**TiV4Si3 (I4/mcm): matching a target mean nearest-neighbour distance by adjusting the biaxial strain in the (001) plane**

We want to find the biaxial strain in the (001) plane that brings the mean nearest-neighbour distance of TiV4Si3 (I4/mcm) to 2.4878 Å, give or take 0.0030 Å, using PBE in VASP 6.6.1. Runs can be done at -2.4, -1.2, 0, +1.2 and +2.4 %, but not at any setting in between or beyond.

The search begins at 0 %, with a result of 2.4670 Å. The value we have is too low, and we know that stretching a crystal usually moves its atoms apart. That points us to +1.2 %. This run gives 2.4794 Å. From a straight line through the two latest results, the target should be reached at about +2.0 %. Running at +2.4 %, the nearest option, gives 2.4893 Å. This result is close enough, so no further runs are needed.